CuIrAs2I2 (P2_1/c): finding the pressure that gives the wanted mean nearest-neighbour distance

Goal for CuIrAs2I2 (P2_1/c): find the pressure that gives a mean nearest-neighbour distance of 2.51 Å, to within 0.01 Å. Runs are done in GPAW at the PBE+D3(BJ) level. Calculations are limited to 0, 2, 4 and 8 GPa.

The first setting tried is 0 GPa, which gives 2.55 Å. Pressure usually brings the atoms closer together. With the value too high, that points to 2 GPa as the next setting. Result: 2.54 Å. The last two runs, joined by a straight line, put the target near 8.0 GPa. Next is 8 GPa, the nearest available, with 2.51 Å. With 2.51 Å at 8 GPa, the search ends.

Each run from the steps above appears here in sequence.

\begin{tabular}{lr}
\hline
pressure (GPa) & mean nearest-neighbour distance (Å) \\
\hline
0 & 2.55 \\
2 & 2.54 \\
8 & 2.51 \\
\hline
\end{tabular}